One at a time, candidates from 12 crystals of the CsCl type are calculated with SevenNet-l3i5 in SevenNet, until one shows a maximum zone-centre phonon frequency without LO shift of 195.82 cm⁻¹ within 5.00 cm⁻¹. The candidates and their volume per atom, as found in earlier calculations, are as follows.

| candidate | volume per atom (Å³) |
|---|---|
| NbCu | 15.299 |
| FeNi | 11.281 |
| MnAg | 16.451 |
| NiPd | 13.442 |
| TiAu | 17.622 |
| SrLi | 38.288 |
| MgAg | 18.559 |
| ZnAu | 16.274 |
| AlNi | 12.022 |
| LuAu | 22.056 |
| CoPt | 13.605 |
| GaNi | 12.374 |

The choice is guided by a trend seen in earlier results for crystals of the CsCl type: those with a larger volume per atom mostly show a lower maximum zone-centre phonon frequency without LO shift.

The search starts with MnAg, whose maximum zone-centre phonon frequency without LO shift comes out as 160.78 cm⁻¹. Too low, so AlNi is tried next, with a smaller volume per atom of 12.022 Å³. Its result is 275.06 cm⁻¹. On a straight line through the two latest results, the target corresponds to a volume per atom near 15.093 Å³. Next is NbCu, the closest of those left at 15.299 Å³. It gives 149.83 cm⁻¹. A linear estimate places the target at a volume per atom of about 14.096 Å³. The nearest candidate still available is CoPt, with 13.605 Å³, and its result is 196.03 cm⁻¹. With this result the target is met, and the search among the crystals is complete.